### Target lattice parameter a for ZnCd3S4 (P-43m): search over pressure

The pressure is sought at which ZnCd3S4 (P-43m) has a lattice parameter a of 5.597 Å, to within 0.007 Å. The lattice parameter a is calculated with r2SCAN using GPAW. Runs can be performed at 0, 1.5, 3, 4.5 and 6 GPa, and at no other setting.

The search starts at 0 GPa, with a result of 5.745 Å. It is known that pressure usually shortens the lattice parameters. As the value was too high, the search moved to 3 GPa, and the result was 5.666 Å. From a straight line through the two latest runs, the target lies at about 5.6 GPa. The nearest setting available is 6 GPa. It gives 5.600 Å. This meets the target within the tolerance. In total, three runs were needed.